Search over biaxial strain in the (100) plane for a target band gap of Cs2GeSnBr6 (P4/m)

The aim was to find the biaxial strain in the (100) plane at which the band gap of Cs2GeSnBr6 (P4/m) reached 0.26 eV, within 0.01 eV. Each run was a PBEsol calculation in GPAW 26.7.0. The settings open to the runs were limited to 0, +0.8, +1.6 and +2.4 %.

The first run, at 0 %, gave 0.20 eV. Starting from an extreme setting gave a value that was too low. With every remaining setting on one side, +1.6 % was tried next, and the result was 0.26 eV. The result matched the target of 0.26 eV within the tolerance, and no further runs were made.